## Screening films with (111) faces for a target maximum atomic spin moment

To find a crystal among 8 films with (111) faces with a maximum atomic spin moment of 3.0 μB, within 0.1 μB, the candidates were calculated one by one with LDA, using SIESTA. Relaxation of the crystal structures had been carried out beforehand with PBE.

Values of the density of states near the Fermi level for all candidates came from earlier calculations and are shown below.

```
candidate,crystal structure,film,DOS within 0.2 eV of the Fermi level (states/eV per atom)
Ga2Fe3Ni3(111),–,"8 Å, Ni at the surface",0.86
Ga2Fe3Pt3(111),–,"8 Å, Pt at the surface",0.78
Ni(111),fcc,10.2 Å,1.88
Ni3Pt(111),Cu3Au type,6.3 Å,2.00
Ta9Fe2(111),–,"10 Å, Fe at the surface",1.44
MnPt3(111),Cu3Au type,9.1 Å,1.05
Fe(111),bcc,6.5 Å,1.20
VAg3(111),Cu3Au type,4.8 Å,1.21
```

In selecting candidates, I relied on the trend found earlier for films with (111) faces: those with a higher density of states near the Fermi level mostly showed a smaller maximum atomic spin moment.

1. Starting with Ni3Pt(111), the maximum atomic spin moment was found to be 0.8 μB.
2. This was too low, so a crystal with a lower density of states near the Fermi level was tried next: Fe(111), with a density of states near the Fermi level of 1.20 states/eV per atom. It gave 3.0 μB.

The calculation for Fe(111) gave 3.0 μB, which met the target of 3.0 μB after two runs.